## Finding a crystal with a given volume per atom among crystals that contain carbon

Below, 14 crystals that contain carbon are examined one at a time until one has a volume per atom within 0.4 Å³ of 8.7 Å³. Each volume per atom is calculated with HSE06+D3 in VASP 6.6.1. For all candidates the mean atomic mass is already known. It is listed here.

| candidate | mean atomic mass (u) |
|---|---|
| H2C9S2I2N2 (P-1) | 26.83 |
| TeH3C4 (P2_1/c) | 22.33 |
| H4SeCN2 (Pnma) | 15.38 |
| H2C8SNF3 (P-1) | 13.41 |
| HC5SIO (P2_1/c) | 26.22 |
| TeH4CN2 (P2_1/c) | 21.46 |
| HgH4C3I2N (P-1) | 46.22 |
| H4CN2O (P-42_1m) | 7.51 |
| C4S3Cl4 (P-1) | 26.00 |
| H5C5N3O (P-1) | 8.79 |
| C5F4 (P2_1/c) | 15.12 |
| H4SeC7 (Pbca) | 13.92 |
| CdH6C2 (P2_1/c) | 15.83 |
| AuCN (R3m) | 74.33 |

In earlier results for crystals that contain carbon, the volume per atom was mostly larger when the mean atomic mass was higher. The next candidate is chosen with this in mind.

Starting with H4SeCN2, we obtain 12.2 Å³. The result lies above the target, so the search moves to a lower mean atomic mass. H4CN2O, at 7.51 u, gives 8.9 Å³. So this is the crystal that was looked for, and no further candidates need to be checked.